Formation energy among crystals of space group R3m that contain carbon

The aim is to identify, among 9 crystals of space group R3m that contain carbon, a crystal whose formation energy is 0.3983 eV/atom within 0.0200 eV/atom. Calculations with LDA in SIESTA 5.4.2 are performed on one candidate at a time. Earlier calculations provide the volume per atom of each candidate, as listed in the following table.

| candidate | volume per atom (Å³) |
|---|---|
| MgPbSeC | 22.517 |
| GePb4C3 | 21.393 |
| MgGeSeC | 19.258 |
| MgSiSeC | 18.174 |
| ZrSi6Ge3C4 | 14.259 |
| Si3Sn2C3 | 15.080 |
| HfVCN | 10.050 |
| TaSiC2 | 11.955 |
| MgSnSeC | 21.461 |

Prior results for crystals of space group R3m that contain carbon suggest that the formation energy is mostly higher where the volume per atom is larger, and the search makes use of this relation.

For MgSnSeC, the first candidate, the formation energy is found to be 0.4316 eV/atom. The value lies above the target. The next candidate is therefore GePb4C3, with a smaller volume per atom of 21.393 Å³, and its calculation yields 1.3221 eV/atom. For GePb4C3, the result moved away from the target in spite of the rule of thumb. Evidently the volume per atom is not all that matters, and further candidates are considered. As the result is too high, Si3Sn2C3 is chosen next, its volume per atom of 15.080 Å³ being smaller. It produces 0.4043 eV/atom. This crystal thus satisfies the condition of the search, which ends here.